**Dependence of the mean nearest-neighbour distance of GeO2 (rutile) on biaxial strain in the (100) plane**

Calculations with PET-OMat-S, performed in UPET, were used to establish at which biaxial strain in the (100) plane the mean nearest-neighbour distance of GeO2 (rutile) came to 1.8990 Å within a tolerance of 0.0010 Å. No settings other than 0, +0.8, +1.6 and +2.4 % could be used for the runs.

The search began at +2.4 %, where the result was 1.9248 Å.

The current value was too high, and because stretching a crystal usually moves its atoms apart, the search turned to the side this implied. At +1.6 % the result was 1.9160 Å.

The last two results, joined by a straight line, pointed to roughly +0.05 %. Since 0 % was the nearest available setting, the run was made there, giving 1.8984 Å.

The value was within the tolerance, so the search concluded after three runs.